# Solution: choosing the pressure that gives TiReS4 (P-3m1) its wanted mean nearest-neighbour distance

Problem: at which pressure does the mean nearest-neighbour distance of TiReS4 (P-3m1) reach 2.4018 Å, within 0.0008 Å? Calculations with rev-vdW-DF2 in VASP answer this. The setting must be one of 0, 1, 2, 3 and 4 GPa, as no other runs are possible.

Run one is made at 1 GPa and gives 2.4076 Å. Here the value is too high. It is known that pressure usually brings the atoms closer together, so 2 GPa is chosen next. The run gives 2.4042 Å.

By a linear estimate from the last two runs, the target lies near 2.7 GPa. The closest setting available, 3 GPa, gives 2.4002 Å. As the target of 2.4018 Å sits between the results of the neighbouring settings 2 GPa and 3 GPa and neither is within the tolerance, no setting fits. 3 GPa is the closer of the two, at 2.4002 Å. Drawing a straight line between the two results, the target would be met at about 2.6 GPa.